A crystal with a set band gap, sought among crystals that contain selenium

The 10 candidates are crystals that contain selenium, and the aim is a band gap of 0.5 eV within 0.1 eV. Calculations use r2SCAN+D4 in the unnamed plane-wave code, one candidate per run. Values of volume per atom from earlier calculations are given for each candidate in the table below.

```
candidate           volume per atom (Å³)
Ga3InSe4 (P2_1/m)                   25.9
AgBiSe2 (R-3m)                      24.5
Sb2Se3 (R-3m)                       27.3
ZnCdSe2 (P-4m2)                     24.1
H3Se2C4NO (P-1)                     13.2
ZnSe (P6_3mc)                       22.5
AlAgSe2 (I-42d)                     24.3
In2SeS (P-6m2)                      28.3
Mg2Zn3SeS4 (I-4m2)                  21.2
Cd5HgTe4Se2 (P3m1)                  32.7
```

The choice was guided by earlier results for crystals that contain selenium: where the volume per atom is larger, the band gap is mostly smaller. First candidate: Mg2Zn3SeS4. Result: 3.0 eV. Above target, so the next candidate has a larger volume per atom: Cd5HgTe4Se2 at 32.7 Å³, giving 0.4 eV. The target of 0.5 eV is met by this crystal. The search is complete after two runs.